We want to know at which strain along [100] under uniaxial stress the uniaxial stress of SrZn2Ge2 (I4/mmm) reaches 1.67 GPa, within 0.20 GPa. We answer this with r2SCAN calculations in the unnamed code. Runs are available at -2, -1, +1 and +2 % and at no other settings.

At +1 %, the starting point, the calculation yields 0.88 GPa. The value obtained so far is too low. Since more stretching needs more tensile stress, the next run uses +2 %, which gives 1.72 GPa. That is within the tolerance, and the search stops here, after two runs in total. By interpolation between the runs, exactly 1.67 GPa would fall at roughly +1.94 %.